The maximum zone-centre phonon frequency without LO shift of ZnS (P6_3mc) is to be brought to 349.07 cm⁻¹, within 0.90 cm⁻¹, by adjusting the biaxial strain in the (0001) plane. All runs use PBE+D3(BJ) in SIESTA 5.4.2. The runs were restricted to -2.25, -1.5, -0.75 and 0 %, and no other settings can be evaluated.

A first calculation is made at 0 %, with the result 345.85 cm⁻¹.

An extreme setting was used for the first run, and the resulting value fell short of the target. The remaining settings all lie on one side of it. Of these, -0.75 % came next and gave 349.55 cm⁻¹.

This lies within the tolerance, and the search ends here.

By interpolation, a value of precisely 349.07 cm⁻¹ corresponds to roughly -0.653 %.